Calculations with PW91 in GPAW are used to search 16 crystals that contain magnesium for a band gap of 1.57 eV, within 0.10 eV. One candidate is calculated at a time. The crystal structures used here had previously been relaxed with PBEsol. Each candidate is listed below together with its known mean atomic mass.

| candidate | mean atomic mass (u) |
|---|---|
| Mg2HgSe2S (I-4m2) | 73.2 |
| MgZnTeSe (R3m) | 74.1 |
| MgSe (wurtzite) | 51.6 |
| Na4MgAu (I422) | 52.2 |
| MgZn3O4 (P3m1) | 35.6 |
| MgSiN2 (R-3m) | 20.1 |
| MgZnGa4O8 (F-43m) | 35.5 |
| MgGaInO4 (R3m) | 39.0 |
| Mg3TeSe2 (P3m1) | 59.7 |
| MgZn2Pd (Heusler) | 65.4 |
| MgS (wurtzite) | 28.2 |
| Mg6Te2SeS3 (P3m1) | 48.0 |
| MgPb3S4 (Pm-3m) | 96.8 |
| MgCu3O4 (P3m1) | 34.9 |
| Mg2Cd2TeSeS2 (Pm) | 68.0 |
| MgZn3O4 (Pm) | 35.6 |

Previous results for crystals that contain magnesium suggest that a higher mean atomic mass is mostly accompanied by a smaller band gap. The next candidate is chosen on this basis. For MgSe, the first candidate, the calculated band gap is 2.54 eV. To lower the result, the next crystal has a higher mean atomic mass: Mg2Cd2TeSeS2, at 68.0 u. Its calculation gives 0.89 eV. A linear estimate from the last two results places the target near a mean atomic mass of 61.2 u. The closest remaining candidate is Mg3TeSe2, at 59.7 u. Its result is 1.57 eV. This is the crystal that was sought, and the search ends.